Which of 11 crystals of space group I-4m2 has an effective hole mass of 0.212 mₑ, within 0.010 mₑ? The effective hole mass is calculated for one candidate at a time with WC in FLEUR. The crystal structures used here were relaxed beforehand with PBEsol.

Before the search begins, the minimum direct gap of each candidate is taken from earlier calculations and listed in the table that follows.

| candidate | minimum direct gap (eV) |
|---|---|
| Sc2AlN3 | 2.346 |
| AlGa2AsP2 | 1.324 |
| ZnCd2Te2Se | 0.524 |
| Ga3SbP2 | 0.413 |
| Al2GaP3 | 1.728 |
| Al3SbAs2 | 1.090 |
| AlGa2SbP2 | 0.454 |
| AlGa2Sb2P | 0.491 |
| AlGa2As2P | 1.220 |
| AlB2PN2 | 1.133 |
| YSc2InN4 | 0.696 |

In earlier results for crystals of space group I-4m2, the effective hole mass mostly rises with the minimum direct gap, so that a larger minimum direct gap goes with a larger effective hole mass. The candidates are chosen accordingly. The first candidate is AlB2PN2, with a calculated effective hole mass of 0.376 mₑ. Because the value is too high, the search turns to Al3SbAs2, which has a smaller minimum direct gap (1.090 eV). The calculation gives 0.205 mₑ. With this result inside the tolerance, the crystal is identified, and the workflow stops after two runs.